# Search among crystals that contain tin for a given volume per atom

Search among 12 crystals that contain tin for a volume per atom of 20.19 Å³, tolerance 0.40 Å³. Each candidate run separately with PBE+D3(BJ) in VASP 6.6.1. Known mean atomic mass for each candidate:

\begin{tabular}{lrr}
\hline
candidate & structure & mean atomic mass (u) \\
\hline
MoSnTe2Se2 & P3m1 & 104.6 \\
NbSnTe4 & P-3m1 & 120.3 \\
PtSnSe3S & P3m1 & 97.1 \\
W3SnTe5Se3 & Pm & 128.8 \\
Sn4SeS7 & Pm & 64.9 \\
ZnSn3O4 & P4mm & 60.7 \\
SiSnSe2S2 & P2/m & 61.5 \\
TiSnTe4 & P-3m1 & 112.8 \\
ReMo2SnS8 & P-6m2 & 62.8 \\
NaSn2 & I4/mmm & 86.8 \\
TiSnS4 & C2/m & 49.1 \\
Sn3Se4S2 & Cm & 81.8 \\
\hline
\end{tabular}

Earlier results on crystals that contain tin: mean atomic mass and volume per atom mostly rise together. A higher mean atomic mass usually means a larger volume per atom. This guides which candidate to try. First calculation, TiSnTe4: 27.92 Å³. Over target, so lower mean atomic mass next. Candidate TiSnS4, mean atomic mass 49.1 u. Result: 20.44 Å³. This is the one. We stop here.